**Which of the crystals with the wurtzite structure has the wanted minimum optical phonon frequency**

The question was which of these 14 crystals with the wurtzite structure has a minimum optical phonon frequency of 49.5 cm⁻¹, give or take 5.0 cm⁻¹. I ran the candidates one by one with PET-MAD-S 1.6+D3(BJ) in UPET. These are the volumes per atom from earlier calculations, one per candidate.

| candidate | volume per atom (Å³) |
|---|---|
| AlP | 20.313 |
| InN | 15.401 |
| LiCl | 19.954 |
| InAs | 27.991 |
| GaN | 11.269 |
| SiC | 10.259 |
| InP | 25.354 |
| CuCl | 18.779 |
| HgTe | 34.925 |
| CdTe | 34.551 |
| ZnO | 11.685 |
| MgTe | 33.167 |
| ZnS | 19.299 |
| CdSe | 28.344 |

Earlier results for crystals with the wurtzite structure show that those with a larger volume per atom mostly have a lower minimum optical phonon frequency. I used that to pick the next candidate.

InN came first, with a result of 87.4 cm⁻¹.

That is too high, so I picked a crystal with a larger volume per atom: AlP, at 20.313 Å³. It gave 112.2 cm⁻¹.

That didn't follow the rule. The result for AlP moved away from the target, so more than volume per atom matters here. I kept going. Since the result is too high, the next candidate has a larger volume per atom. We choose CdSe (28.344 Å³) and obtain 37.4 cm⁻¹.

The last two results, on a straight line, call for a volume per atom near 27.045 Å³. Among the remaining crystals, InAs is closest with 27.991 Å³. Its result was 46.7 cm⁻¹.

This one fits, so I stopped here.